Tuning the lattice parameter c of B2SbAs (P-4m2) by pressure

For B2SbAs (P-4m2), the question is which pressure gives a lattice parameter c of 5.0238 Å within 0.0100 Å. Each run is an r2SCAN calculation in VASP. The entries for this crystal cover 0, 4, 8 and 12 GPa and no other settings.

Starting at 0 GPa, the run gives 5.0438 Å. The last result is too high. As pressure usually shortens the lattice parameters, the next candidate is 8 GPa, whose run gives 4.9488 Å.

The target lies between the results at 0 GPa and 8 GPa, so 4 GPa is next. It gives 4.9932 Å. No available setting meets the target. The neighbouring settings 0 GPa and 4 GPa bracket 5.0238 Å, yet both results fall outside the tolerance. Setting 0 GPa comes closest with 5.0438 Å, and linear interpolation places the target near 1.6 GPa.